## Finding the share of Te replaced by S that gives BiSbTe2Se (single layer) a chosen mean nearest-neighbour distance

Using PET-OMat-S in UPET 0.3.1, we look for the share of Te replaced by S at which BiSbTe2Se (single layer) has a mean nearest-neighbour distance of 2.938 Å, give or take 0.010 Å. The available settings are 0, 16.7, 66.7, 83.3 and 100 %. Calculations at any other setting cannot be requested.

The search begins with a run at 0 %, which gives 3.036 Å. With the first result too high and the first setting already at the edge of the range, there is only one direction left to search. Running 16.7 % next gives 2.942 Å. That is close enough to 2.938 Å to fall within the tolerance, and the search stops after two runs.